Finding the share of Cu replaced by Co that gives Cu (fcc) the wanted Young's modulus

I am searching for the share of Cu replaced by Co that brings the Young's modulus of Cu (fcc) to 151 GPa, within 7 GPa. Each run is a MACE-MPA-0 calculation in MACE. My runs have to be done at one of 0, 25, 50, 75 and 100 %.

First setting tried: 100 %. Result: 270 GPa.

My starting point was already at the end of the range, and the result there was too high. That leaves only one direction to go, so the next run was 75 %, which gave 230 GPa.

By a straight line through the last two results, the target lies at about 26 %. I ran the nearest setting, 25 %, and got 150 GPa.

Good enough: the result is within tolerance, and I made three runs in total.